Calculations with PBE+D3(BJ) in GPAW 26.7.0 are used to answer one question: at which biaxial strain in the (0001) plane does TiMo3Te4Se4 (P3m1) reach a strain normal to the plane of -0.860 %, within 0.100 %? The choice is restricted. Runs are possible at -2, -1, +1 and +2 %, and not at values in between.

The first run, at +1 %, gives -0.514 %. Here the result is too high. Since a crystal that is stretched in a plane usually gets thinner across it, we can tell where to look rather than guess. The next run uses +2 %, and it yields -1.068 %. The search ends without a match. The results for +1 % and +2 % bracket -0.860 %, yet neither falls within the tolerance. We keep +2 % as the closest, at -1.068 %. A linear estimate places the target near +1.6 %.